Finding the biaxial strain in the (0001) plane at which Mn2SbAsO6 (R3m) reaches a wanted strain normal to the plane

This search targets a strain normal to the plane of -1.78 % (within 0.20 %) for Mn2SbAsO6 (R3m), varying the biaxial strain in the (0001) plane. All runs use PET-OMat-S in UPET 0.3.1. Runs can be performed at -3, -1.5, +1.5 and +3 %, but not at any intermediate setting.

Starting at +1.5 %, we obtain -0.90 %. The result so far is too high. Since a crystal that is stretched in a plane usually gets thinner across it, we move to +3 %, which gives -1.76 %. That result meets the target of -1.78 % within the tolerance, and we stop after two runs.